**Finding the strain along [001] under uniaxial stress that gives HfNbPb2O6 (P4/mmm) the wanted volume per atom**

Goal: find the strain along [001] under uniaxial stress at which HfNbPb2O6 (P4/mmm) has a volume per atom of 14.145 Å³, give or take 0.006 Å³. Method: MACE-MPA-0 in MACE. The runs are limited to the following settings: -1, -0.5, 0, +0.5 and +1 %.

The first calculation, at -0.5 %, gives 14.111 Å³.

Stretching a crystal usually gives it more volume. Given that the value is too low, 0 % is the sensible next setting, and it gives 14.143 Å³.

That meets the target of 14.145 Å³ within the tolerance. The search is finished.